# Reaching a target volume per atom in Al3GaB2P6 (Cm) by varying the share of P replaced by As

The task is to find the share of P replaced by As that brings the volume per atom of Al3GaB2P6 (Cm) to 19.513 Å³, within 0.100 Å³. Each run is a PBE calculation in VASP. Only the settings 0, 16.7, 66.7, 83.3 and 100 % are open to us.

The search starts at 100 %, which gives 20.070 Å³.

The first run used an extreme setting. Its value is too high. Only settings on one side remain. The next run uses 83.3 %. It gives 19.564 Å³. This meets the target within the tolerance. The search took two runs.